At what biaxial strain in the (001) plane does the volume per atom of NiCu2Ag3Sn2 (Pm) come to 16.59 Å³, within 0.01 Å³? To answer this, we carried out PET-OMat-S calculations with UPET. The setting can take only the values -2.25, -1.5, -0.75 and 0 %, and no other values were available for the calculations.

A first run at 0 % gives 16.69 Å³.

Our value is too high. We know that stretching a crystal usually gives it more volume, so the next setting to try is -0.75 %, and it yields 16.59 Å³.

This is within the tolerance, so the search is complete.